Among 13 lead-doped crystals, we are looking for a change in volume per atom of 1.886 %, within 0.200 %, calculating one candidate after another with MACE-MPA-0+D3(BJ) in MACE. From previous calculations we know the distance to the site's neighbours for every candidate. Here they are:

```
candidate  crystal structure                                                                defect  mean distance to neighbours (Å)
GaIn3Te4                P3m1                                            Pb-doped, cell of 32 atoms                            2.911
MnAlFe2                 Immm  Pb-doped, +0.75% biaxial strain in the (100) plane, cell of 32 atoms                            2.568
BaYCuS3                 Cmcm                                            Pb-doped, cell of 36 atoms                            2.737
ScInCdO4                 R3m                                            Pb-doped, cell of 28 atoms                            2.340
Ga3InTeS3               P3m1                                            Pb-doped, cell of 32 atoms                            2.938
GaTe                   P-6m2                                            Pb-doped, cell of 32 atoms                            2.820
BeCdGe2P4                I-4                                            Pb-doped, cell of 40 atoms                            2.636
InSe                     R3m                                            Pb-doped, cell of 28 atoms                            2.798
In2TeSe               P6_3mc                                            Pb-doped, cell of 32 atoms                            2.899
AlGaCu2O4              P-3m1                                            Pb-doped, cell of 32 atoms                            2.177
GaInN2                   R3m                                            Pb-doped, cell of 28 atoms                            2.295
BaSr2P2O8               R-3m                                            Pb-doped, cell of 26 atoms                            2.753
GaAlAs2                 P3m1                                            Pb-doped, cell of 48 atoms                            2.667
```

Among lead-doped crystals, a larger distance to the site's neighbours has mostly gone with a smaller change in volume per atom in earlier results, so that is our guide here. Starting with Pb-doped AlGaCu2O4, we get a change in volume per atom of 4.731 %. To bring the value down to the target, we chose a crystal with a larger distance to the site's neighbours, namely Pb-doped GaAlAs2 at 2.667 Å. The result is 1.046 %. Drawing a straight line through the two latest results, the target should sit at a distance to the site's neighbours of roughly 2.555 Å. Among those left, Pb-doped MnAlFe2 is nearest at 2.568 Å. Its result is 1.667 %. The value is too low, so we went for Pb-doped ScInCdO4, which has a smaller distance to the site's neighbours of 2.340 Å. It gives 1.817 %. This crystal meets the target of 1.886 %, which completes the search.